Our task is to find the number of layers at which SnO (P4/nmm) has a band gap of 2.972 eV, within 0.100 eV. Calculations with LDA (VWN), run in FLEUR MaX-R8.1, will answer it. The crystal structures used here had been relaxed beforehand with PBE+D3(BJ). We can carry out runs at 1, 2, 3 and 4 layers and at no other settings.

The search opens with a run at 2 layers, which gives 1.049 eV. The value is too low, but from one run we cannot tell the direction. So we try 3 layers, which gives 0.541 eV. The last step went the wrong way, so we turn to 1 layer, on the other side. This gives 2.941 eV. The search is finished, since this value is close enough to 2.972 eV. It took three runs.